### Matching the maximum zone-centre phonon frequency without LO shift of GaAs (Pa-3) to a target value through the pressure

At which pressure does the maximum zone-centre phonon frequency without LO shift of GaAs (Pa-3) come to 240.37 cm⁻¹, within 1.00 cm⁻¹? This is determined with PET-OMat-S in UPET. No settings other than 0, 1, 2 and 4 GPa were considered in the runs.

Starting at 0 GPa, a value of 234.65 cm⁻¹ is obtained. A value that is too low was obtained in the first run, which used the extreme setting. Only one side is therefore left, and 2 GPa is run next, giving 245.93 cm⁻¹. A straight line through the last two runs reaches the target at about 1.0 GPa. The nearest available setting, 1 GPa, gives 239.95 cm⁻¹. This is within the tolerance, and the search is ended.